Calculations with PBE in CP2K are used to find the biaxial strain in the (0001) plane at which AlGaSbAs (R3m) has an in-plane stress of -1.1 GPa, within 0.3 GPa. The set of permitted settings is limited to -2, -1, +1 and +2 %.

The first run, at -2 %, gives -2.8 GPa. The result is too low, and because more stretching needs more tensile stress, the search moves to +1 %. This run gives 1.2 GPa. The linear estimate from the last two runs is about -0.7 %. The run at -1 %, the closest available setting, gives -1.3 GPa. This is within the tolerance of the target, and the search ends after three runs.

All runs from the steps above are collected in the following table in chronological order.

| strain (%) | in-plane stress (GPa) |
|---|---|
| -2 | -2.8 |
| 1 | 1.2 |
| -1 | -1.3 |